# Looking through crystals that contain iron for a set value of maximum zone-centre phonon frequency without LO shift

This search goes through 14 crystals that contain iron one at a time, calculating the maximum zone-centre phonon frequency without LO shift with PBEsol in GPAW, until one reaches 300.8 cm⁻¹ within 10.0 cm⁻¹. From earlier work, the volume per atom of each candidate is as follows.

| candidate | volume per atom (Å³) |
|---|---|
| FePd (NiAs type) | 13.34 |
| Mg3FeF8 (Cmmm) | 11.29 |
| Al2Fe (I4/mmm) | 12.56 |
| FeNiF4 (Cmmm) | 11.54 |
| Fe3Pd (Cu3Au type) | 12.47 |
| Fe3Pt (Cu3Au type) | 12.49 |
| ZnFe (CsCl type) | 11.93 |
| HfCrFe2 (P4/mmm) | 12.82 |
| YFe2 (cubic Laves) | 15.16 |
| Fe3Ni (Cu3Au type) | 10.73 |
| TiVMnFe (P4mm) | 12.01 |
| AlFe3C (Pm-3m) | 10.37 |
| Fe3Sn (Fm-3m) | 13.02 |
| FeP (NiAs type) | 11.67 |

The choice is steered by earlier results for crystals that contain iron, in which volume per atom and maximum zone-centre phonon frequency without LO shift mostly move in opposite directions, a larger volume per atom going with a lower maximum zone-centre phonon frequency without LO shift.

We begin with YFe2. Its maximum zone-centre phonon frequency without LO shift is calculated as 271.3 cm⁻¹.

Too low. Moving to a smaller volume per atom, we try FePd (13.34 Å³), which gives 248.8 cm⁻¹.

Against expectation, FePd lands further from the target. Volume per atom is evidently not the only factor, and the search continues. As the result is below the target, the next candidate should have a smaller volume per atom. HfCrFe2, at 12.82 Å³, comes out at 279.8 cm⁻¹.

By a linear estimate the target sits at a volume per atom of about 12.47 Å³, so the next candidate is Fe3Pd, with 12.47 Å³, the nearest of those left. Result: 298.6 cm⁻¹.

That is the one. Four runs in all.